Finding the biaxial strain in the (0001) plane that gives NaMo6Se8 (R-3) its desired volume per atom

At which biaxial strain in the (0001) plane does the volume per atom of NaMo6Se8 (R-3) reach 20.63 Å³, within 0.08 Å³? Calculations with PET-MAD-S 1.6 in UPET 0.3.1 are used to answer this question. Calculations are available only at the following settings: -2.4, -1.2, 0, +1.2 and +2.4 %.

An initial run is made at 0 %, and it gives 21.43 Å³.

It is well established that stretching a crystal usually gives it more volume. As the current result was too high, the setting −1.2 % was the sensible next choice, and it returned 21.03 Å³.

Drawing a straight line through the last two points places the target near −2.4 %. The run is made at −2.4 %, the nearest possible setting, and returns 20.66 Å³.

The result falls within the tolerance, which concludes the search.